The question addressed was which of 14 crystals of space group Cm would have a maximum zone-centre phonon frequency without LO shift of 407 cm⁻¹ with a tolerance of 40 cm⁻¹. Calculations with PET-OMAD-S in UPET were performed on one candidate at a time.

Values of the volume per atom for each candidate were available from earlier calculations and are listed in the following table.

```
candidate,volume per atom (Å³)
In2Ag2Sb,21.9
Si5SnC2,16.2
ScSbTe2S,27.7
MgHg3Se2S2,26.3
Zr2HfWC4,11.8
HfTiCN,10.8
InB4P5,13.6
WMoAs2P2,15.6
AlGa2InSb4,30.1
CaMgC4,13.7
Al2In6AsN7,15.4
Ta2NbMoC4,10.8
Al3B3P2N4,12.4
Si2Ge3Pb,24.2
```

In earlier results for crystals of space group Cm, crystals whose volume per atom was larger mostly had a lower maximum zone-centre phonon frequency without LO shift. Candidates were chosen with this in mind.

The search began with CaMgC4, which gave a maximum zone-centre phonon frequency without LO shift of 1869 cm⁻¹. To lower the result, a candidate with a larger volume per atom was selected, namely ScSbTe2S (27.7 Å³). It gave 274 cm⁻¹. By a linear estimate from the two latest results, the target corresponds to a volume per atom of about 26.5 Å³. The closest remaining candidate, MgHg3Se2S2 at 26.3 Å³, yielded 334 cm⁻¹. A linear estimate based on the last two results gave a volume per atom of about 24.6 Å³. The candidate Si2Ge3Pb, with 24.2 Å³, was closest and resulted in 375 cm⁻¹. This crystal matched the target of 407 cm⁻¹, and the search ended after four runs.